# Among crystals that contain nitrogen, a crystal with the wanted minimum direct gap

Which of 15 crystals that contain nitrogen has a minimum direct gap of 3.5 eV, within 0.1 eV? The minimum direct gap is calculated with revPBE in ABINIT 10.8.3, one candidate at a time. The calculations start from structures that had been relaxed beforehand with PBEsol.

The following table lists the candidates and their mean atomic masses, which are already known.

\begin{tabular}{lr}
\hline
candidate & mean atomic mass (u) \\
\hline
Al3Ga2BN6 (P31m) & 26 \\
GaN (wurtzite) & 42 \\
Y2Al3Ga3N8 (Pm) & 36 \\
Al3Ga3In2N8 (Pm) & 39 \\
Si3N4 (Fd-3m) & 20 \\
Y2ScInN4 (P2/m) & 49 \\
Sc3GaInN5 (I4mm) & 39 \\
Si3N4 (P31c) & 20 \\
ScAl2N3 (P3m1) & 23 \\
ScAlInN3 (P3m1) & 38 \\
BC2N (Pmm2) & 12 \\
YAl2N3 (P3m1) & 31 \\
AlGaInN3 (P3m1) & 42 \\
HfSi4GeN8 (I-4) & 34 \\
Sc2Al3Ga3N8 (Pm) & 31 \\
\hline
\end{tabular}

Since earlier results for crystals that contain nitrogen show that those with a higher mean atomic mass mostly have a smaller minimum direct gap, the mean atomic mass of each candidate offered a guide to where its minimum direct gap would lie.

For the first candidate, Si3N4 (P31c), the calculated minimum direct gap is 4.8 eV.

The result is too high. Turning to a higher mean atomic mass, the next candidate is YAl2N3 (31 u), which gives 2.8 eV.

A straight line through the last two results puts the target at a mean atomic mass of about 27 u. Of the candidates left, Al3Ga2BN6 comes nearest (26 u), and it gives 3.4 eV.

This is the crystal sought, since its result meets the target of 3.5 eV.